Target: net spin moment per atom of FeSe (NiAs type) equal to 1.130 μB within 0.005 μB, varying biaxial strain in the (0001) plane. Method PBE, code GPAW. Only -1.5, -0.75, 0, +0.75 and +1.5 % can be run, and nothing in between.

A first run at 0 % yields 1.181 μB. Above the target, and one run cannot tell which way to move. At +1.5 %: 1.239 μB. Fitting a line through the last two results puts the target near -1.32 %. I ran the nearest setting, -1.5 %: 1.132 μB. The target was 1.130 μB, and this result is within the tolerance, which ends the search.